**Finding the strain along [0001] under uniaxial stress at which CrSi2 (P6_422) reaches a target volume per atom**

The aim is the strain along [0001] under uniaxial stress at which CrSi2 (P6_422) has a volume per atom of 11.56 Å³, to within 0.02 Å³. Calculations use r2SCAN in GPAW 26.7.0. The available settings are -2.4, -1.2, 0, +1.2 and +2.4 %. No other setting can be run.

The search begins at 0 %, with a result of 11.64 Å³. It is known that stretching a crystal usually gives it more volume. Because the current value is too high, the next run used −1.2 % and obtained 11.57 Å³. This is within the tolerance. The search is complete after two runs.